Reaching a target mean nearest-neighbour distance in MoO2 (single layer) by adjusting the biaxial strain in its plane

For MoO2 (single layer), the aim is a mean nearest-neighbour distance of 2.088 Å, within 0.002 Å. The biaxial strain in its plane is varied, and each setting is calculated with RPBE in GPAW 26.7.0. Calculations are available only at 0, +1, +2 and +4 %.

The initial run is made at +1 % and gives 2.057 Å.

So far the value is too low. The relevant fact is that stretching a crystal usually moves its atoms apart. Accordingly, +4 % is tried next. Its result is 2.087 Å. This lies within the tolerance of the target, and the search ends.